Question: which of the 13 crystals that contain potassium has an isotopically pure lattice thermal conductivity at 300 K of 8.6 W/(m K), within 0.2 W/(m K)? I calculate the isotopically pure lattice thermal conductivity at 300 K with PBEsol in Quantum ESPRESSO 7.5, one candidate at a time.

For each candidate the Debye temperature is already known from earlier calculations, as follows.

```
candidate                 elastic Debye temperature (K)
K2O (antifluorite)                                292.1
KYO2 (R-3m)                                       473.1
K2Se (antifluorite)                               192.5
KNbO3 (R3m)                                       450.4
K2S (antifluorite)                                242.0
K2MgF4 (I4/mmm)                                   418.1
KTlO2 (R-3m)                                      285.9
KMgAs (P4/nmm)                                    283.3
K3TeF (Pm-3m)                                     239.8
KTaO3 (cubic perovskite)                          608.1
KMgF3 (cubic perovskite)                          546.7
KLiTe (P4/nmm)                                    210.4
KLaO2 (R-3m)                                      356.2
```

I go by a trend from earlier results for crystals that contain potassium: the ones with a higher Debye temperature mostly also have a higher isotopically pure lattice thermal conductivity at 300 K. For K2Se, the first candidate, the isotopically pure lattice thermal conductivity at 300 K is 2.9 W/(m K). Below target, so I go to KLaO2, with a higher Debye temperature of 356.2 K, and get 4.8 W/(m K). The result is too low. Next is KYO2, with a Debye temperature of 473.1 K, which is higher. It gives 8.5 W/(m K). It matches 8.6 W/(m K) within the tolerance, so this is the crystal I wanted.